Screening crystals that contain cadmium for a target bulk modulus

Goal: one of 11 crystals that contain cadmium with a bulk modulus of 114.6 GPa, within 2.0 GPa. Candidates are calculated singly with MACE-MPA-0+D3(BJ) in MACE. For each candidate, the mean nearest-neighbour distance from earlier calculations is:

```json
[
  {"candidate": "In3TlCdAs4Se (R3m)", "mean nearest-neighbour distance (Å)": 2.641},
  {"candidate": "Zn3CdTe4 (P-43m)", "mean nearest-neighbour distance (Å)": 2.680},
  {"candidate": "In2CdSe3S (P1)", "mean nearest-neighbour distance (Å)": 2.557},
  {"candidate": "Zn2CdHgS4 (Pm)", "mean nearest-neighbour distance (Å)": 2.384},
  {"candidate": "Mg2ZnCdO4 (P3m1)", "mean nearest-neighbour distance (Å)": 1.996},
  {"candidate": "CdTe2 (Pa-3)", "mean nearest-neighbour distance (Å)": 2.835},
  {"candidate": "Mg2Cd6TeSe4S3 (Cm)", "mean nearest-neighbour distance (Å)": 2.569},
  {"candidate": "CdTe (zinc blende)", "mean nearest-neighbour distance (Å)": 2.835},
  {"candidate": "MgCdGe2P4 (I-4)", "mean nearest-neighbour distance (Å)": 2.380},
  {"candidate": "MnCdSe2 (R3m)", "mean nearest-neighbour distance (Å)": 2.560},
  {"candidate": "Zn4CdHgS6 (Pm)", "mean nearest-neighbour distance (Å)": 2.364}
]
```

Earlier results for crystals that contain cadmium show that those with a larger mean nearest-neighbour distance mostly have a smaller value of bulk modulus. I use this to choose the next candidate.

The search begins with Mg2Cd6TeSe4S3. Its bulk modulus is 46.6 GPa. The result is below the target. Next is Mg2ZnCdO4, with a smaller mean nearest-neighbour distance of 1.996 Å, which gives 115.3 GPa. The result lies within the tolerance, so this crystal is the one sought.